### Which of the crystals with the zinc-blende structure has the desired lattice parameter a?

Which of the 11 crystals with the zinc-blende structure has a lattice parameter a within 0.070 Å of 5.639 Å? I calculated the candidates in turn with CHGNet 0.3.0, using the chgnet package.

Each candidate's mean atomic mass, which was available beforehand, is given below.

```
candidate  mean atomic mass (u)
HgSe                      139.8
AlP                        29.0
SiGe                       50.4
GePb                      139.9
BP                         20.9
VN                         32.5
InP                        72.9
TlF                       111.7
TaGe                      126.8
BeTe                       68.3
GaP                        50.3
```

As a guide, earlier results for crystals with the zinc-blende structure suggest that a higher mean atomic mass usually goes with a larger lattice parameter a, and candidates are chosen on that basis.

The first candidate is AlP, with a calculated lattice parameter a of 5.512 Å. That is too low, so the next candidate should have a higher mean atomic mass: VN, at 32.5 u. It gave 4.467 Å. This result for VN runs against the expected trend, so the mean atomic mass cannot be relied on entirely. Since the result is below the target, I chose a crystal with a higher mean atomic mass, namely TlF (111.7 u), which gave 6.216 Å. A linear estimate from the last two results points to a mean atomic mass near 85.6 u. The closest remaining candidate is InP, at 72.9 u, which gives 5.958 Å. The value is too high. Moving to a lower mean atomic mass, the next candidate was SiGe, with 50.4 u, and it gave 5.615 Å. The result agrees with 5.639 Å, which identifies this crystal as the one sought.